### Tuning the volume per atom of TaRu3 (Cu3Au type) by strain along [110] under uniaxial stress

For TaRu3 (Cu3Au type), the volume per atom depends on the strain along [110] under uniaxial stress. Using LAK in VASP 6.6.1, we search for the strain along [110] under uniaxial stress that gives 15.23 Å³, within 0.01 Å³. Consider only 0, +0.5, +1 and +1.5 %, since runs at any other setting are not possible here.

A first calculation at 0 % gives 15.15 Å³. With the value too low, the next setting is chosen on the side indicated by the fact that stretching a crystal usually gives it more volume. This is +0.5 %, and the result is 15.17 Å³. The last step went the right way but not far enough. The next run is at +1 %, further on, and gives 15.20 Å³. Drawing a straight line through the last two results puts the target near +1.50 %. The closest setting available is +1.5 %. It gives 15.23 Å³. The value is accepted. In total, four runs were made.